At which strain along [110] under uniaxial stress does the volume per atom of Sc4InN5 (I4/mmm) come to 11.55 Å³, within a tolerance of 0.01 Å³? Calculations with PBEsol, carried out in VASP 6.6.1, are used to answer this. Runs were possible at 0, +1, +2 and +3 % only, and the discussion below is confined to these settings.

A first run is made at 0 %, yielding 11.49 Å³. At +1 %, the calculation gives 11.55 Å³. This setting was selected because the preceding value was too low and because stretching a crystal usually gives it more volume. This is sufficiently close to the target value of 11.55 Å³, and the search ends here.